Tuning the uniaxial stress of Zr2SN2 (P6_3/mmc) by strain along [1-100] under uniaxial stress

I want to find the strain along [1-100] under uniaxial stress at which Zr2SN2 (P6_3/mmc) has a uniaxial stress of -5.462 GPa, within 0.600 GPa. For this, I run r2SCAN calculations in the unnamed plane-wave code. The set of settings I can compute is fixed to -3, -1.5, +1.5 and +3 %, and no other setting can be checked.

Run 1 is at -1.5 %. It gives -2.904 GPa. The result so far is too high. Since more stretching needs more tensile stress, I move to -3 %, which gives -5.803 GPa.

With -5.803 GPa at -3 %, the target of -5.462 GPa is met. I needed two runs. Interpolated between the runs, the value of exactly -5.462 GPa lies at about -2.82 %.